For B3P2N (Imm2), the volume per atom depends on the biaxial strain in the (100) plane. Runs with PET-OMAD-S in UPET are used to find where it equals 9.83 Å³, within 0.02 Å³. The available runs are limited to 0, +1, +2 and +3 %.

A first calculation at 0 % gives 9.52 Å³. The current value is too low. Since stretching a crystal usually gives it more volume, the setting should move accordingly. The next run uses +2 %. Its value is 9.83 Å³. The tolerance is satisfied. The search therefore ends.